# Matching a required minimum direct gap within a set of crystals of space group C2/m

Using HSE06 in VASP, the minimum direct gap is calculated for one candidate after another, in order to find which of 10 crystals of space group C2/m reaches 2.79 eV within 0.10 eV. Prior to the calculations, each crystal structure had been relaxed with r2SCAN+rVV10.

Already known for all candidates is the mean atomic mass, listed in the table below.

```
candidate   mean atomic mass (u)
MnPS3                      36.42
NiPS3                      37.17
CoBiS3                     72.82
PdGeS3                     55.05
HfPtSe4                   114.91
Bi4Sb2Te8S                142.15
GaB2N3                     22.23
PdGeTe3                   112.37
PtSnSe4                   104.95
AlB2N3                     15.10
```

The choice is guided by earlier results for crystals of space group C2/m: where the mean atomic mass is higher, the minimum direct gap mostly takes a smaller value.

For MnPS3, the first candidate, the calculation gives 3.07 eV.

To lower the result, the search moves to a higher mean atomic mass: NiPS3, with 37.17 u, gives 2.98 eV.

The value is too high. Taking PdGeS3 next, whose mean atomic mass is 55.05 u and thus higher, gives 2.54 eV.

The search therefore ends without a match. On the evidence of the results so far and the rule that guided the search, the wanted crystal should have a mean atomic mass between 37.17 u and 55.05 u, yet none of the untried candidates falls within that interval. The closest value obtained was that of NiPS3, at 2.98 eV.